Searching among crystals that contain nickel for a chosen maximum zone-centre phonon frequency without LO shift

The task is to pick, from 14 crystals that contain nickel, a crystal with a maximum zone-centre phonon frequency without LO shift of 475.20 cm⁻¹ within 20.00 cm⁻¹. We calculate the maximum zone-centre phonon frequency without LO shift with PET-OMat-S in UPET 0.3.1, one candidate at a time. We already know the mean atomic mass of every candidate, as the table below shows.

| candidate | structure | mean atomic mass (u) |
|---|---|---|
| NiPtSn2 | P-3m1 | 123 |
| FeCoNi3Pt3 | Pmm2 | 110 |
| Co2NiCu | P-6m2 | 60 |
| Fe2CoNi | Pmmm | 57 |
| CdNiBi8 | C222 | 184 |
| ZrTiNiSi3 | Amm2 | 47 |
| MnFe3Ni2Pd2 | P4mm | 69 |
| NiPdPt2Si4 | Pm | 83 |
| CdNiSi2O6 | C2/c | 32 |
| Zr2HfNi3 | Amm2 | 90 |
| CoNi2PtSi4 | Pm | 60 |
| Nb3CoNi4Si4 | Pm | 57 |
| CoNiB2 | Pmn2_1 | 35 |
| Ni2Pt2WMo3 | Pmm2 | 122 |

In earlier results for crystals that contain nickel, the mean atomic mass and the maximum zone-centre phonon frequency without LO shift mostly move in opposite directions, those with a higher mean atomic mass having a lower maximum zone-centre phonon frequency without LO shift. We follow this trend in choosing. For MnFe3Ni2Pd2, the first candidate, the result is 260.58 cm⁻¹. Being below the target, this points to a lower mean atomic mass, so we try CdNiSi2O6 at 32 u. It yields 978.92 cm⁻¹. Being above the target, this points to a higher mean atomic mass, so we try Co2NiCu at 60 u. It yields 279.14 cm⁻¹. Since the result is too low, we move to ZrTiNiSi3, whose mean atomic mass of 47 u is lower. Its result is 394.63 cm⁻¹. The last two results, taken along a straight line, point to a mean atomic mass of about 38 u. Among those left, CoNiB2 with 35 u is nearest, and it gives 722.77 cm⁻¹. A search of this kind can end without a result, and this one did. The rule that steered the search, together with the values already obtained, places the wanted mean atomic mass between 35 u and 47 u. None of the remaining candidates lies in that interval, and the closest result, 394.63 cm⁻¹, belonged to ZrTiNiSi3.